SrWO4 (I4_1/a): biaxial strain in the (110) plane required for a target density

For SrWO4 (I4_1/a), the biaxial strain in the (110) plane giving a density of 6.489 g/cm³ within 0.020 g/cm³ is located with PET-OMAD-S calculations in UPET. Runs exist for -3.6, -2.4, -1.2 and 0 % and for no other setting.

The first run, at -1.2 %, gives 6.526 g/cm³. The current value is too high, and stretching a crystal usually lowers its density. Accordingly, 0 % is tried next and yields 6.438 g/cm³. Between the neighbouring settings -1.2 % and 0 % the result passes the target of 6.489 g/cm³, yet neither run is within tolerance. The nearest result is 6.526 g/cm³, from -1.2 %. Interpolating linearly gives about -0.7 % for the target.